For BiSBr (Pnma), the strain along [010] under uniaxial stress was sought at which the volume per atom equalled 26.80 Å³ to within 0.01 Å³. The volume per atom was calculated with PBE+D3(BJ) using VASP 6.6.1. The calculations were restricted to 0, +1.2, +2.4 and +3.6 %, and no other settings were available.

The initial setting was +3.6 %, for which 26.98 Å³ was obtained. The current value was too high, and because stretching a crystal usually gives it more volume, the search turned to the side this implied. At +2.4 % the result was 26.94 Å³. Continuing in the same direction, the next calculation was carried out at +1.2 % and gave 26.88 Å³. A linear estimate put the target at approximately -0.4 %. The closest setting that could be used was 0 %, where the result was 26.80 Å³. The value was within the tolerance, so the search concluded after four runs.